Density of NiPd2PtSi4 (P4mm) as a function of biaxial strain in the (001) plane

The aim is to find the biaxial strain in the (001) plane at which the density of NiPd2PtSi4 (P4mm) equals 9.176 g/cm³ to within 0.020 g/cm³. Calculations were performed with PBEsol in VASP. Within this data set, the setting takes the values -3.6, -2.4, -1.2 and 0 % only.

A first run was made at 0 %. It gives 8.929 g/cm³. The result is too low. The side of the next step is fixed by the fact that stretching a crystal usually lowers its density, and the run at -1.2 % gave 9.063 g/cm³. A straight line through the last two runs reaches the target at about -2.2 %. The nearest available setting is -2.4 %, which gives 9.189 g/cm³. The result agrees with the target of 9.176 g/cm³ within the tolerance, so no further runs were made.